## A target mean nearest-neighbour distance among crystals that contain oxygen

Target: a mean nearest-neighbour distance of 1.72 Å, within 0.02 Å. Candidates: 9 crystals that contain oxygen. Each is calculated in turn with PBE, using VASP. Each candidate's mean atomic mass, known in advance, is given below.

```
candidate   structure  mean atomic mass (u)
TiSiSnO6           P1                 32.30
Zn3Cd2SnO6       P3m1                 52.97
Hf2NbPb3O9     P4/mmm                 81.03
LuInCu2O4       P-3m1                 60.11
LiInO2          P-6m2                 38.44
NaNb2FeO6      P4/mmm                 36.06
Mg2SiO4         P-3m1                 20.10
CaBi2O4          Cmcm                 74.58
HfSnO4           Cmmm                 60.20
```

Since earlier results for crystals that contain oxygen mostly pair a higher mean atomic mass with a larger mean nearest-neighbour distance, the search is guided by the mean atomic mass. For Zn3Cd2SnO6, the first candidate, the mean nearest-neighbour distance is 2.07 Å. Since the value is too high, the next candidate has a lower mean atomic mass: TiSiSnO6, with 32.30 u. Result: 1.73 Å. The search is over: this is the crystal sought. Total: two runs.